At which strain along [0001] under uniaxial stress does the band gap of Al2GaP3 (P3m1) reach 1.28 eV, within 0.01 eV? Calculations with LDA in GPAW 26.7.0 answer this. Values are available at 0, +1, +2 and +3 %. Other settings have no entries.

The first run, at 0 %, gives 1.40 eV. At the end setting of the first run, the value was too high. So the search can only move one way. +2 % comes next, with a result of 1.33 eV. Drawing a straight line through the last two results puts the target near +3.4 %. The closest setting we can use is +3 %. The result is 1.28 eV. This is within the tolerance. The search ends here.